Target: volume per atom of 12.30 Å³ for GaIn3O6 (R3), within 0.02 Å³. Setting to vary: biaxial strain in the (0001) plane. Calculations with PET-OMat-S+D3(BJ) in UPET 0.3.1. We can compute at 0, +1, +2 and +3 % and at no other settings.

First run at 0 %: 12.18 Å³. The result is too low. From physics, stretching a crystal usually gives it more volume. So the search goes to +2 %. It gives 12.45 Å³. By a straight line through the last two points, the target lies at about +0.9 %. The run at +1 %, the closest setting available, gives 12.31 Å³. The result is within the tolerance. The search is finished after three runs.

Run list, oldest first:

```
strain (%)  volume per atom (Å³)
0                          12.18
2                          12.45
1                          12.31
```